Dependence of the lattice parameter a of Sc2O3 (R-3c) on share of Sc replaced by Ga

Calculations with MACE-MPA-0 in MACE 0.3.16 are used to determine the share of Sc replaced by Ga at which Sc2O3 (R-3c) has a lattice parameter a of 5.3605 Å, within 0.0200 Å. Calculations are available only at 0, 25, 50, 75 and 100 %, so the question can be answered only for these settings.

The search begins at 50 %, where the result is 5.2160 Å. With the result below the target and no direction yet known, a second run at 75 % is needed. It gives 5.1277 Å. From a straight line through the latest two points, the target is expected at about 9 %. The next run therefore uses 0 %, the closest available setting, and yields 5.3602 Å. That value is acceptable, and the search is complete.